**Search over strain along [001] under uniaxial stress for a wanted volume per atom of YZrHf2 (Pmm2)**

Sought: the strain along [001] under uniaxial stress at which YZrHf2 (Pmm2) has a volume per atom of 24.612 Å³, within 0.020 Å³. Calculations with PET-MAD-S 1.6 in UPET. Calculations can be run at 0, +1.2, +2.4 and +3.6 % and at no other settings.

At +3.6 % the value is 25.113 Å³. +2.4 % comes next, because the value is too high and stretching a crystal usually gives it more volume. It yields 24.963 Å³. A straight line through the last two results points to about -0.4 %. The nearest setting, 0 %, gives 24.622 Å³. That matches 24.612 Å³ within tolerance, and the search stops here, after three runs.